The question is at which thickness of a film with (001) faces the mean nearest-neighbour distance of Fe (bcc) reaches 2.4611 Å, within 0.0009 Å. We answer it with MACE-MPA-0 calculations in MACE. The set of possible runs is limited to 4.2, 8.5, 12.7 and 17 Å.

So first we try 17 Å. That gives 2.4794 Å. So the opening run was at the edge of the range, and it gave too high a value. There is no room to go further out, which means every remaining candidate is on one side. We take 8.5 Å next and get 2.4697 Å. Right direction, not far enough. So we continue to 4.2 Å and get 2.4606 Å. That meets the target of 2.4611 Å within the tolerance. The search took three runs in total.